### Selecting from crystals of four elements by mean nearest-neighbour distance

This search aimed to find, among 11 crystals of four elements, one whose mean nearest-neighbour distance came within 0.03 Å of 2.73 Å. Each candidate was calculated in turn with MACE-MPA-0 using MACE. The mean atomic mass of each candidate was already known and is listed in the following table.

| candidate | structure | mean atomic mass (u) |
|---|---|---|
| ZnCdSn2Sb4 | I-42m | 112.8 |
| Y2Si3N4O3 | P-42_1m | 30.5 |
| AlIn4Sb2As3 | R3m | 95.5 |
| RbLiNb2O6 | R32 | 37.4 |
| Sr6SiGeO2 | Pmma | 65.8 |
| Ge3PbSe2S2 | Imm2 | 80.9 |
| FeCoW2O8 | P2 | 50.9 |
| Ta2WMoC4 | Pmm2 | 86.2 |
| Gd2AlGaO6 | Cm | 50.7 |
| Mn3Co3AsP2 | P-62m | 53.2 |
| GeSnSeS | P4/mmm | 75.6 |

The choice was guided by earlier results for crystals of four elements, in which a higher mean atomic mass mostly went with a larger mean nearest-neighbour distance.

First, AlIn4Sb2As3 was calculated, with a result of 2.69 Å.

Since the result was too low, the next candidate was chosen with a higher mean atomic mass. This was ZnCdSn2Sb4 (112.8 u), which gave 2.73 Å.

This crystal therefore matched the target of 2.73 Å, and the search was complete after two runs.